We ask which of 8 crystals of space group P-62m has a minimum direct gap of 2.22 eV, within 0.20 eV, and calculate the minimum direct gap one candidate at a time with G0W0@PBE in VASP. The crystal structures stem from an earlier r2SCAN relaxation. The table lists the mean atomic mass of each candidate, which is already known.

| candidate | mean atomic mass (u) |
|---|---|
| Ca2H3NO6 | 16 |
| Ba2H3NO6 | 32 |
| CaLiP | 26 |
| Sr2H3NO6 | 24 |
| NaS | 28 |
| Y3CF5 | 42 |
| NaCaP | 31 |
| Ca2AsH3O6 | 21 |

The search draws on earlier results for crystals of space group P-62m, in which the minimum direct gap is mostly smaller where the mean atomic mass is higher.

Our first calculation, on Sr2H3NO6, returns 6.92 eV.

The result exceeds the target. We therefore pick Y3CF5, whose mean atomic mass is higher at 42 u, and obtain 2.37 eV.

This crystal meets 2.22 eV, and the search concludes.